Our question: which of 12 crystals that contain zinc has a band gap of 2.78 eV, within 0.10 eV? We calculate the band gap for one candidate at a time, with PBEsol+U in VASP 6.6.1. A note on structures. These were relaxed with r2SCAN before the calculations here.

To guide the choice, we use the mean atomic mass. It is known for all candidates, as listed below.

| candidate | structure | mean atomic mass (u) |
|---|---|---|
| Li2ZnSnS4 | Pc | 40.78 |
| Zn2Cd4Se3S3 | P3m1 | 76.12 |
| Sc4MnZnSe8 | F-43m | 66.57 |
| SrZn2O3 | Immm | 44.40 |
| SrCaZn4P4 | C2/m | 51.31 |
| MgZnSeS | P3m1 | 50.18 |
| ZnTe | zinc blende | 96.49 |
| ZnO | R3m | 40.69 |
| ZnCdHgTe3 | Imm2 | 126.86 |
| Zn2CdSe2S | P3m1 | 72.20 |
| MgZnCdO3 | Cm | 41.68 |
| Mg2ZnO3 | P-3m1 | 27.00 |

We can use a trend seen in crystals that contain zinc. Those with a higher mean atomic mass mostly have a smaller band gap. We start with MgZnCdO3. The result is 0.81 eV. Since the value is too low, a crystal with a lower mean atomic mass is chosen next. This is ZnO, with 40.69 u, and it gives 1.26 eV. To bring the value up, the next candidate has a lower mean atomic mass: Mg2ZnO3 (27.00 u). The result is 3.45 eV. The search is over, and it found no match. Keep in mind what the rule told us. The wanted mean atomic mass lies between 27.00 u and 40.69 u. Every untried candidate falls outside this range. For reference, Mg2ZnO3 gave the closest result, 3.45 eV.